Looking for the pressure that gives GaP (R-3m) a density of 4.39 g/cm³ (within 0.03 g/cm³). Using MACE-MPA-0 in MACE. We can compute at 0, 4, 8 and 12 GPa and at no other settings.

Run 1, at 0 GPa, gives 4.05 g/cm³. So far the value is too low. We know that pressure raises the density. That points to 8 GPa, which gives 4.40 g/cm³. This meets the target of 4.39 g/cm³. Done after two runs. Interpolating between runs, exactly 4.39 g/cm³ would come at about 7.77 GPa.